This search covers 10 crystals of space group P2_1/m. The goal is a minimum direct gap of 2.69 eV, within 0.09 eV. Candidates are calculated one at a time with r2SCAN+rVV10 in the unnamed plane-wave code. We start from known values. The table shows the volume per atom of each candidate, taken from earlier calculations.

| candidate | volume per atom (Å³) |
|---|---|
| Th2BrN2Cl | 20.1 |
| WMoO6 | 12.3 |
| PbSeO3 | 15.5 |
| MgSnO2 | 15.7 |
| MoO3 | 12.3 |
| TiS3 | 18.6 |
| YP5 | 20.2 |
| WMoTeS3 | 20.2 |
| V2O5 | 11.1 |
| CdSnO2 | 16.7 |

The choice is guided by earlier results for crystals of space group P2_1/m. In those, the volume per atom and the minimum direct gap mostly move in opposite directions. A larger volume per atom therefore points to a smaller minimum direct gap. We begin with YP5, which gives 0.94 eV. The result is below the target. The next candidate should have a smaller volume per atom. We take PbSeO3, whose volume per atom is 15.5 Å³. It gives 3.47 eV. A linear estimate from the last two results points to a volume per atom near 16.9 Å³. The closest remaining candidate is CdSnO2 (16.7 Å³). The result is 1.26 eV. By a straight line through the last two results, we need a volume per atom of about 15.9 Å³. MgSnO2 has 15.7 Å³, the nearest value left. Its result is 2.65 eV. The result is close enough to the target. This crystal is the answer.